At which thickness of a hydrogen-capped film with (10-10) faces does SiC (wurtzite) attain an electron affinity of 1.897 eV, within 0.030 eV? The question was addressed by a series of PBE calculations in CP2K 2026.2. Only the settings 5.4, 8, 10.7 and 13.4 Å can be used for the runs.

The first setting tested was 13.4 Å, giving 2.217 eV. A value that was too high was obtained with the first run, which used an extreme setting. Settings on one side only are left to be tried. 10.7 Å was run next and yielded 2.104 eV. The step was too small. A run further along, at 8 Å, resulted in 1.908 eV. This lies within the tolerance, and the search was completed.